The aim is the biaxial strain in the (0001) plane giving Ga3B3AsN5 (P3m1) a volume per atom of 10.007 Å³, within 0.020 Å³, found by rev-vdW-DF2 calculations in VASP. The computed data cover only the settings -0.75, 0, +0.75 and +1.5 %.

The search starts at 0 %, with 10.149 Å³.

The value so far is too high. Since stretching a crystal usually gives it more volume, the next run uses −0.75 %, which gives 10.015 Å³.

This meets the target within the tolerance and concludes the search.